Search over biaxial strain in the (001) plane for NbCoRuMo (Pmmm): the strain normal to the plane should come to 3.455 % within 0.400 %. Calculations: PBE, VASP. Runs are limited to -2.4, -1.2, +1.2 and +2.4 %.

First run at +2.4 %: −3.645 %. The last result is too low, and a crystal that is stretched in a plane usually gets thinner across it. The next run therefore uses −1.2 % and gives 1.677 %. On a straight line through the last two runs, the target falls at about −2.4 %. The run at −2.4 %, closest to that, gives 3.372 %. That lies close enough to the target of 3.455 %, and the search stops here after three runs.